Locating a target substitution energy among bismuth-doped crystals

Among 12 bismuth-doped crystals, one with a substitution energy of 1.171 eV, within 0.200 eV, is sought. Candidates are calculated one at a time with r2SCAN in GPAW. The table below lists the change in volume per atom of every candidate, taken from earlier calculations.

| candidate | crystal structure | defect | change in volume (%) |
|---|---|---|---|
| SnPb3Te3Se | P4/mmm | Bi-doped, cell of 32 atoms | 0.5 |
| RuTe2 | Pa-3 | Bi-doped, cell of 24 atoms | 0.8 |
| Si5Sn | P3m1 | Bi-doped, cell of 24 atoms | 0.4 |
| Si7Sn | Amm2 | Bi-doped, cell of 32 atoms | 0.3 |
| TaNbVN3 | R3 | Bi-doped, cell of 24 atoms | 3.8 |
| CdAs2 | I4_122 | Bi-doped, cell of 24 atoms | 2.0 |
| Ti3NbO8 | Pmm2 | Bi-doped, cell of 24 atoms | 0.7 |
| Si4SnC5 | P3m1 | Bi-doped, cell of 40 atoms | 1.3 |
| SiGe | wurtzite | Bi-doped, cell of 36 atoms | 2.1 |
| VSiC2 | P3m1 | Bi-doped, cell of 48 atoms | 2.6 |
| SiGe2 | I-4m2 | Bi-doped, cell of 30 atoms | 2.4 |
| Ge2SnTe3 | Cm | Bi-doped, cell of 24 atoms | -0.5 |

Since earlier results for bismuth-doped crystals mostly pair a larger change in volume per atom with a higher substitution energy, the search is steered accordingly. Starting with Bi-doped Si4SnC5, the result is 3.156 eV. Since the result is too high, Bi-doped Si7Sn is taken next, with its smaller change in volume per atom of 0.3 %. It gives 1.100 eV. This crystal matches the target, and the search ends here.